This section looks at the band gap of InS (C2/m). We look for the biaxial strain in the (001) plane where it equals 0.73 eV, within 0.02 eV. All runs use PBE+D3(BJ) in the unnamed code. The runs are limited to -1, -0.5, 0, +0.5 and +1 %.

The first run is at -1 %. It gives 0.93 eV. The search started at one end of the range, and the result was too high. That leaves only the settings on one side. I chose 0 % for the next run. The result was 0.73 eV. This is within the tolerance of the target, so the search ends.